In this search, the setting that changes is the biaxial strain in the (010) plane, and the goal is a mean nearest-neighbour distance of 2.923 Å for Al2Sn (Immm), within 0.002 Å. All runs use PBE in VASP. It helps to keep in mind that the calculations cover just -1.6, -0.8, 0, +0.8 and +1.6 %, and nothing beyond these settings.

The first run, at 0 %, gives 2.915 Å. The value so far is too low. Since stretching a crystal usually moves its atoms apart, the next setting to try is +0.8 %, on the side this points to. It gives 2.924 Å. This result is within the tolerance, which brings the search to an end.